What share of Br replaced by I brings the lattice parameter b of SnPbBr4 (single layer) to 8.0157 Å, within 0.0200 Å? This was settled by calculations with PET-OMat-S, using UPET. No runs can be made at settings other than 0, 50, 87.5 and 100 %.

A value of 7.8266 Å was obtained from the first run, at 50 %. Too low a value was obtained, and one run does not show which way to go. A second run at 87.5 % gave 7.9682 Å.

This moved toward the target but not far enough, and the next run was made further on, at 100 %. It gave 8.0105 Å. The target of 8.0157 Å is met within the tolerance, so no further runs were needed.